We searched 13 single layers for a crystal whose effective electron mass equals 0.216 mₑ to within 0.020 mₑ, calculating one candidate at a time with PBEsol in GPAW 26.7.0. For each candidate, the minimum direct gap was already available from earlier calculations and is listed here.

| candidate | minimum direct gap (eV) |
|---|---|
| Pb3ICl5 | 2.798 |
| Sb2AsPS8 | 0.989 |
| Ta2BiPS4O4 | 2.402 |
| AgBiAs2Se6 | 0.691 |
| PbClF | 4.127 |
| Hf4SeS7 | 0.926 |
| PbIBr | 2.968 |
| Pt3SnS8 | 1.643 |
| In4Se3S | 1.821 |
| Ge2Bi2Se5 | 0.717 |
| NaNbCl6 | 2.303 |
| PbBr2 | 3.073 |
| InGe2SbS5 | 0.758 |

Candidates were selected using the trend found earlier for single layers: a larger minimum direct gap mostly came with a larger effective electron mass.

1. A first calculation for PbIBr yielded an effective electron mass of 0.287 mₑ.
2. Since the value exceeded the target, the next candidate had a smaller minimum direct gap. This was Pb3ICl5 (2.798 eV), which gave 0.393 mₑ.
3. With Pb3ICl5, the value departed from the target, contrary to the guide. Since the minimum direct gap was evidently not the only influence, more candidates were tried. The next candidate, NaNbCl6, was chosen for its smaller minimum direct gap of 2.303 eV, because the previous value was too high. It gave 1.813 mₑ.
4. Contrary to the expected trend, NaNbCl6 gave a value further from the target, which showed that the minimum direct gap was not the sole factor. The search was continued. As the last result was too high, the search moved to a smaller minimum direct gap and took AgBiAs2Se6 (0.691 eV), giving 0.109 mₑ.
5. The straight line through the previous two results reached the target at a minimum direct gap of about 0.792 eV. Among those left, InGe2SbS5 was nearest, at 0.758 eV, and its result was 0.221 mₑ.

This value agreed with the target of 0.216 mₑ within the tolerance, and the crystal was taken as the one sought.